At what strain along [001] under uniaxial stress does the density of NiPdGe2 (P2_1/m) reach 8.802 g/cm³, to within 0.004 g/cm³? We answer this with calculations using PET-MAD-S 1.6 in UPET 0.3.1. The calculations can be carried out only at the following settings: -3.6, -2.4, -1.2 and 0 %.

The opening run is made at -2.4 %, and it returns 8.777 g/cm³. Our value is too low at this stage. Since stretching a crystal usually lowers its density, the next setting to try is -3.6 %, and it gives 8.802 g/cm³. With 8.802 g/cm³ at -3.6 %, the target of 8.802 g/cm³ is met. In total two runs were needed.